# Finding the pressure at which Ta2NbVO10 (Pm) reaches a given density

The task is to find the pressure for which the density of Ta2NbVO10 (Pm) equals 5.721 g/cm³, allowing 0.008 g/cm³. Runs are done with MACE-MPA-0 in MACE 0.3.16. Calculations are limited to the settings 0, 1.5, 3 and 4.5 GPa.

Began at 0 GPa and got 5.663 g/cm³. 3 GPa next, because the value is too low and pressure raises the density. Result: 5.772 g/cm³.

The last two runs, joined by a straight line, meet the target at roughly 1.6 GPa. Using 1.5 GPa, the nearest available, gives 5.720 g/cm³. That meets the target of 5.721 g/cm³ within tolerance. No further runs needed.